### Finding the biaxial strain in the (100) plane that gives HfPt2TeSe3S2 (Cm) a chosen density

The goal is the biaxial strain in the (100) plane at which HfPt2TeSe3S2 (Cm) has a density of 7.32 g/cm³, to within 0.02 g/cm³. Each run uses PBE in CP2K. The choice of setting is limited to -2.4, -1.6, -0.8 and 0 %.

At -2.4 %, the result is 7.55 g/cm³. So far the result is too high. We know that stretching a crystal usually lowers its density. That points to -0.8 %, which gives 7.35 g/cm³. The value is still short of the target, though moving the right way. The next run, at 0 %, gives 7.26 g/cm³. -0.8 % and 0 % are neighbours, and the target of 7.32 g/cm³ falls between their results. Neither is close enough. The better of the two is -0.8 %, at 7.35 g/cm³. Between them, a straight line crosses 7.32 g/cm³ at about -0.53 %.